For Fe4Si3Ge (R3), the biaxial strain in the (0001) plane giving a mean nearest-neighbour distance of 2.3166 Å within 0.0010 Å is located with PBE calculations in VASP 6.6.1. Only 0, +1, +2 and +3 % are supported as settings for new runs.

A first run is made at 0 %, giving 2.3038 Å. It is known that stretching a crystal usually moves its atoms apart. With the current value too low, +1 % was therefore chosen next, and 2.3101 Å was obtained. Linear estimation from the last two runs gives about +2.0 %. The run is made at +2 %, the closest available, with the result 2.3170 Å. This result lies within the tolerance of the target value, so no further runs were made.